## Search over strain along [001] under uniaxial stress for a given mean nearest-neighbour distance of AgAuPb3 (C2)

Task: set the strain along [001] under uniaxial stress so that the mean nearest-neighbour distance of AgAuPb3 (C2) is 2.9072 Å, within 0.0007 Å. Method: PET-MAD-S 1.6. Program: UPET 0.3.1. Only the settings -4.5, -3, -1.5 and 0 % can be computed.

At 0 %, the first run gives 2.9167 Å. The value is too high. We know that stretching a crystal usually moves its atoms apart. So we move to -3 %. The result is 2.9070 Å. This is close enough. The search stops. Interpolating between runs, the setting for exactly 2.9072 Å is about -2.94 %.